Picking one of the crystals that contain indium by its band gap

We search 14 crystals that contain indium for a band gap of 1.15 eV, allowing a deviation of 0.10 eV. The calculations, one candidate at a time, use rSCAN in VASP 6.6.1. All calculations start from structures that were relaxed with LDA in a previous step. Below you find the mean atomic mass of each candidate, taken as known before the search starts.

| candidate | structure | mean atomic mass (u) |
|---|---|---|
| ScInN2 | P4/mmm | 46.95 |
| Al3In2As5 | R3m | 68.52 |
| InBiO4 | Cmcm | 64.63 |
| InCuSe | Cmme | 85.78 |
| ScGaIn2O6 | R3 | 44.03 |
| Sc4InN5 | R-3m | 36.47 |
| In4Sb2AsP | Aem2 | 101.09 |
| VInO4 | Cmcm | 38.29 |
| ScIn3O6 | R3 | 48.54 |
| Al3GaIn2N6 | P3m1 | 38.70 |
| AlGaIn2O6 | Cm | 42.23 |
| InCuO | Cmme | 64.79 |
| InNiPt2 | C2/m | 140.92 |
| Li5InTeN2 | P4/mmm | 33.90 |

The choice of candidates is guided by earlier results for crystals that contain indium, in which a higher mean atomic mass mostly comes with a smaller band gap.

1. The calculation for InBiO4, our first candidate, yields 0.41 eV.
2. The result lies below the target. Following the rule of thumb, we pick a crystal whose mean atomic mass is lower, namely ScInN2 (46.95 u), and obtain 1.10 eV.

With this result the search is over, because this crystal is the one being sought.